Finding the share of Ta replaced by Hf that gives TaC (rock salt) a chosen volume per atom

We ask at which share of Ta replaced by Hf the volume per atom of TaC (rock salt) reaches 11.306 Å³, within 0.060 Å³, and answer with PET-OMAD-S calculations in UPET 0.3.1. Runs are available at 0, 25, 50, 75 and 100 % and at no other setting, so the answer must be one of these.

We begin at 0 %, which gives 10.941 Å³.
Our first choice is the setting at one end of the range, and the result is too low. Only one side is left to search. We continue with 50 %, which gives 11.500 Å³.
We fit a straight line to the last two runs and read off about 33 %. The run at 25 %, nearest to that, gives 11.201 Å³.
The target, 11.306 Å³, lies between the results for 25 % and 50 %, but neither is within the tolerance. The closest is 25 %, with 11.201 Å³. A straight line between the two results reaches the target at about 34 %.

All runs from the steps above appear below, listed in the order we made them.

| share replaced (%) | volume per atom (Å³) |
|---|---|
| 0 | 10.941 |
| 50 | 11.500 |
| 25 | 11.201 |